K2MgCrF6 (I4/mmm): band gap as controlled by pressure

The aim is to find the pressure at which K2MgCrF6 (I4/mmm) has a band gap of 0.91 eV (tolerance 0.02 eV). Calculations were run with PBE in GPAW. The available settings are limited to 0, 2.5, 5 and 10 GPa.

The first run, at 0 GPa, gives 1.22 eV.

The first run used a setting at one end of the available range, and its value was too high. Only settings on one side therefore remain, and the next is 5 GPa, which gives 0.90 eV. This is within the tolerance of the target, so the search ends here.